This search runs through 15 films with (11-20) faces to find an electron affinity of 4.59 eV, allowing 0.07 eV. Calculations with PBE in GPAW 26.7.0 are done for one crystal at a time. The geometries come from an earlier relaxation with PBEsol.

The band gap of each candidate is known from earlier calculations and is listed below.

| candidate | crystal structure | film | band gap (eV) |
|---|---|---|---|
| Si3SnC4(11-20) | P3m1 | 6.4 Å | 0.83 |
| Al2O3(11-20) | R-3c | 9.6 Å | 3.24 |
| Si(11-20) | P6_3/mmc | 15.3 Å, H-capped | 0.90 |
| Ga3AsP2(11-20) | P3m1 | 5.8 Å | 0.33 |
| Hg3Te2Se(11-20) | P3m1 | 4.5 Å | 1.42 |
| LiAgCl2(11-20) | R-3m | 3.7 Å | 3.97 |
| GaAlP2(11-20) | R3m | 5.8 Å | 0.45 |
| B2SbAs(11-20) | R3m | 8.9 Å | 0.26 |
| MgZnS2(11-20) | R3m | 3.9 Å | 3.18 |
| InAuTe2(11-20) | R3m | 4.5 Å | 1.38 |
| ZnCdSe2(11-20) | P3m1 | 8.3 Å | 1.81 |
| SnPbTeSe(11-20) | R3m | 6.6 Å | 0.36 |
| Si2GeC(11-20) | R3m | 3.5 Å | 0.87 |
| Zn2PI(11-20) | P3m1 | 8.1 Å | 1.95 |
| MgCdSeS(11-20) | P3m1 | 6.3 Å | 2.47 |

Earlier results for films with (11-20) faces show that those with a larger band gap mostly have a smaller electron affinity. This guides the choice. The calculation for Si2GeC(11-20), the first candidate, yields 4.13 eV. Since the value is too low, the search moves to a smaller band gap. B2SbAs(11-20), with 0.26 eV, gives 4.60 eV. The target was 4.59 eV. This crystal meets it within the tolerance, so the search stops here.